Identifying a crystal with a prescribed elastic constant C44 among crystals of space group R3c

We searched among 11 crystals of space group R3c for one with an elastic constant C44 of 65 GPa, within 3 GPa, calculating the elastic constant C44 with SevenNet-l3i5 in SevenNet 0.13.0 for one candidate at a time. Values of the mean nearest-neighbour distance for all candidates are available from earlier calculations and are listed below.

```
candidate  mean nearest-neighbour distance (Å)
InFeO3                                    2.03
TiAlO3                                    1.91
GdGaO3                                    2.03
Cu3AsSe3                                  2.42
Na3AsSe3                                  2.66
ScInO3                                    2.10
ZrZnO3                                    2.03
HfZnO3                                    2.00
RuBiO3                                    2.13
AlInO3                                    1.95
Au3AsSe3                                  2.47
```

Since earlier results for crystals of space group R3c show that a lower elastic constant C44 is mostly found where the mean nearest-neighbour distance is larger, the search was directed accordingly. The search started with TiAlO3, whose elastic constant C44 comes out as 76 GPa. As the value lies above the target, the search continued with HfZnO3, which has a larger mean nearest-neighbour distance of 2.00 Å and gives 70 GPa. A straight line through the last two results puts the target at a mean nearest-neighbour distance of about 2.08 Å. Of those left, ScInO3 comes nearest (2.10 Å), and it gives 66 GPa. This crystal is therefore the one sought, and the search ended after three runs.